# Setting the uniaxial stress of RuO2 (rutile) with the strain along [001] under uniaxial stress: a worked example

In this example we search for a value of the strain along [001] under uniaxial stress. At that value, the uniaxial stress of RuO2 (rutile) should be -1.9 GPa, give or take 0.4 GPa. We use r2SCAN in the unnamed code for every run. Only the following settings can be chosen for a run: -1, -0.5, +0.5 and +1 %.

Our starting point is +0.5 %. There the calculation gives 2.2 GPa. The current value is too high. Here the physics helps, since more stretching needs more tensile stress. The next setting is therefore -0.5 %. It gives -2.1 GPa.

This is within the tolerance. So the search stops here. For a finer answer, interpolate between the runs. This gives about -0.453 % for exactly -1.9 GPa.